Our aim was to tune the strain along [110] under uniaxial stress until the maximum zone-centre phonon frequency without LO shift of SiO2 (rutile) came within 2.0 cm⁻¹ of 903.2 cm⁻¹. All runs were done in GPAW 26.7.0 with PBE. The runs were limited to -1.2, 0, +1.2 and +2.4 %, so no other settings were available to us.

The first run, at +1.2 %, gives 892.0 cm⁻¹. The result is too low. With only one point the direction is unclear, so we checked 0 % as well: 903.3 cm⁻¹. That lies within the tolerance of the target, so no more runs are needed. If we interpolate between our runs, the value would be exactly 903.2 cm⁻¹ at roughly +0.01 %.